Calculations with GFN1-xTB in tblite were used to find the share of As replaced by P at which InAs (zinc blende) has a maximum zone-centre vibration frequency of 329.9 cm⁻¹, within 0.3 cm⁻¹. Runs can only be carried out at the following settings: 0, 25, 50, 75 and 100 %.

A value of 330.4 cm⁻¹ was obtained from the first run, at 100 %.

Since the first run already used an extreme setting and its value came out too high, the search could only continue in one direction. The next run was made at 75 %, which gave 329.7 cm⁻¹.

With this result the target of 329.9 cm⁻¹ is reached within the tolerance, and the search was ended after two runs.